Finding the share of N replaced by Sb that gives GaIn3N4 (Pm) the wanted lattice parameter a

I wanted to find the share of N replaced by Sb at which GaIn3N4 (Pm) had a lattice parameter a of 6.39 Å, to within 0.09 Å, and ran PBEsol calculations in the unnamed code to find it. Only the settings 0, 50, 75 and 100 % were available for runs, so I could not check anything in between.

I started at 100 %, which gave 7.45 Å.

The result from the first run, made at an end setting, was too high. Because no setting existed past that end, the search could only continue in one direction, and 50 % gave 6.39 Å. That matched the target of 6.39 Å within the tolerance, so I stopped.